Target: a mean nearest-neighbour distance of 1.9331 Å for InAlN2 (P3m1), within 0.0020 Å. Parameter: biaxial strain in the (10-10) plane. Method: LDA in SIESTA 5.4.2. Settings other than -2, -1, 0, +1 and +2 % cannot be run.

The search starts at 0 %, with a result of 1.9416 Å.

The current result is too high. Since stretching a crystal usually moves its atoms apart, the next run uses -1 %, on the side this indicates. It gives 1.9320 Å.

The result is within the tolerance, so no further runs are needed. Total: two runs.

Interpolated between the calculated settings, the point at which the value equals 1.9331 Å lies at about -0.89 %.